**Search over pressure for a target elastic constant C11 of Sc (hcp)**

The aim was to find the pressure at which the elastic constant C11 of Sc (hcp) reached 134.3 GPa, within 1.0 GPa. This was answered with PBEsol calculations in VASP. The set of settings was fixed in advance at 0, 2, 4 and 6 GPa, so runs could be made at these values only.

The first run, at 0 GPa, gave 106.9 GPa. With the first run already at the end of the available settings and its result too low, only one side was left to search. The run at 2 GPa followed and gave 116.7 GPa.

A straight line through the last two runs reached the target at about 5.6 GPa. The nearest setting available, 6 GPa, gave 134.4 GPa. This was within the tolerance, and the search ended after three runs.

A record of all runs, in the order in which they were performed, is given below.

| pressure (GPa) | C11 (GPa) |
|---|---|
| 0 | 106.9 |
| 2 | 116.7 |
| 6 | 134.4 |